**Setting the volume per atom of MgS (rock salt) by adjustment of share of S replaced by Se**

At which share of S replaced by Se does the volume per atom of MgS (rock salt) come to 20.10 Å³, within 0.10 Å³? Calculations with r2SCAN+D3(BJ)-ATM, performed in the unnamed plane-wave code, are used to answer this. Calculations are available only at the following settings: 0, 50, 75 and 100 %.

The starting point is 75 %. The result there is 19.49 Å³. The value is too low, and one run alone does not indicate the direction of change. A second run at 100 % gives 20.17 Å³. This is within the tolerance of the target, and the search ends.